Our aim was to tune the biaxial strain in the (001) plane until the Debye temperature of Ge (diamond) came within 0.5 K of 353.8 K. All runs were done in Quantum ESPRESSO with PBEsol. The calculations could be done at -1.5, -0.75, 0, +0.75 and +1.5 % only.

At 0 %, the result is 350.3 K. The result is too low. With only one point the direction is unclear, so we checked +0.75 % as well: 347.7 K.

Following a straight line through the two latest points, the target should be at roughly -1.01 %. At -0.75 %, the closest setting available, we get 352.4 K. Drawing a straight line through the last two results puts the target near -1.20 %, so we ran the closest available setting, -1.5 %, and got 353.6 K. We stopped here, since this result is within the tolerance. In total the search took four runs.